The question here is at which strain along [0001] under uniaxial stress the volume per atom of BiFeO3 (R3c) reaches 12.126 Å³, within 0.006 Å³. Calculations with TM in VASP are used to answer it. Calculations can be run only at the following settings: -1.5, -1, -0.5 and 0 %.

The search begins at 0 %. The result is 12.244 Å³.

So far the result is too high. It is known that stretching a crystal usually gives it more volume, and this points to -0.5 % as the next setting. That run gives 12.205 Å³.

The straight line through the last two points crosses the target at about -1.51 %. Running at -1.5 %, the closest available setting, gives 12.128 Å³.

With this result inside the tolerance, the search for 12.126 Å³ is complete after three runs.